At which biaxial strain in the (001) plane does the minimum direct gap of Zn3P2 (P4_2/nmc) come to 0.199 eV, within 0.010 eV? This is determined with PBEsol+D3(BJ) in GPAW 26.7.0 with local orbitals. Prior to these calculations, the structures had been relaxed with HSE06. Calculations are available for -3, -2, -1 and 0 % only.

A first run at 0 % gives 0.257 eV. A value that is too high was obtained in the first run, which used the extreme setting. Only one side is therefore left, and -2 % is run next, giving 0.239 eV. The direction was correct, though the target was not yet reached. At -3 %, further along, 0.174 eV is obtained. The results for the neighbouring settings -3 % and -2 % bracket the target of 0.199 eV, and no setting in between is available. Neither is within the tolerance. -3 % is closest, with 0.174 eV. By linear interpolation the target corresponds to about -2.6 %.